Which of 10 crystals that contain lanthanum has a band gap of 3.7 eV, within 0.1 eV? We answer this by calculating the band gap of one candidate after another with r2SCAN in VASP 6.6.1.

Values of mean nearest-neighbour distance for all candidates, known from earlier calculations, are collected in the table below.

| candidate | mean nearest-neighbour distance (Å) |
|---|---|
| Ca3LaSi8 (P-4m2) | 2.5564 |
| La3AlO6 (Amm2) | 2.1099 |
| LaRhAs (I4_1md) | 2.7054 |
| LaAlSe3 (R-3c) | 2.6270 |
| La3YO6 (Cm) | 2.3432 |
| La2HfS2N2 (P-6m2) | 2.4885 |
| LaY3Zr4O14 (R-3m) | 2.1404 |
| La2WO6 (P2_12_12_1) | 2.0310 |
| Ba2LaRuO6 (P-1) | 2.1603 |
| LaInO3 (cubic perovskite) | 2.2414 |

The choice of candidates follows a trend from earlier results for crystals that contain lanthanum: a larger mean nearest-neighbour distance mostly comes with a smaller band gap.

The first candidate is LaInO3, with a calculated band gap of 2.4 eV. Since the result falls short of the target, the next candidate has a smaller mean nearest-neighbour distance. This is La2WO6 (2.0310 Å), which gives 3.7 eV. This matches the target of 3.7 eV, so the search ends with this crystal.